Which of 14 crystals that contain indium has a formation energy of −1.64 eV/atom, within 0.09 eV/atom? The formation energy is calculated with LDA in SIESTA, one candidate at a time.

The table lists the mean nearest-neighbour distance for each candidate, taken from earlier calculations.

| candidate | mean nearest-neighbour distance (Å) |
|---|---|
| Sr2VInO6 (Fm-3m) | 2.0625 |
| YGa2InO6 (R3) | 1.9811 |
| In2Pd (antifluorite) | 2.7322 |
| InAuPd2 (P4/mmm) | 2.7960 |
| Ga2In4As3P3 (Cm) | 2.4669 |
| In4Si2GeSnO14 (Cm) | 1.7991 |
| InAgSe2 (I4_1/amd) | 2.7671 |
| GaInBiSb (R3m) | 2.7404 |
| In2SeS (Pmn2_1) | 2.5792 |
| GaIn5N6 (P3m1) | 2.0903 |
| Li5InTeN2 (P4/mmm) | 2.1275 |
| Sc2InN3 (C2/m) | 2.2146 |
| CsBaInP2 (P-4m2) | 3.0308 |
| YScInN3 (P3m1) | 2.2896 |

Within crystals that contain indium, mean nearest-neighbour distance and formation energy mostly rise together in earlier results, with a larger mean nearest-neighbour distance giving a higher formation energy. This guides which candidate comes next.

1. Calculated first, In2SeS gives a formation energy of −0.60 eV/atom.
2. Too high, so the search moves to a smaller mean nearest-neighbour distance. Sc2InN3, at 2.2146 Å, gives −1.75 eV/atom.
3. Linear estimate from the last two results: a mean nearest-neighbour distance of about 2.2495 Å. The closest remaining candidate is YScInN3, at 2.2896 Å, giving −1.66 eV/atom.

This crystal meets the target within the tolerance, which ends the search.